## The pressure at which RbF (rock salt) reaches a given longitudinal speed of sound

At what pressure does the longitudinal speed of sound of RbF (rock salt) come to 3.676 km/s, within 0.020 km/s? This is answered by calculations with PBEsol, carried out in Quantum ESPRESSO 7.5. Calculations exist at 0, 1, 2 and 3 GPa. Settings in between were not run.

At 0 GPa, the first calculation gives 3.499 km/s. The first run used a setting at one end of the available range, and its value came out too low. Only settings on one side of it remain, so the next run uses 2 GPa. It gives 3.796 km/s. Drawing a straight line through the last two results puts the target near 1.2 GPa. The closest setting that can be used is 1 GPa, and it gives 3.665 km/s. This is within the tolerance, and the search ends after three runs.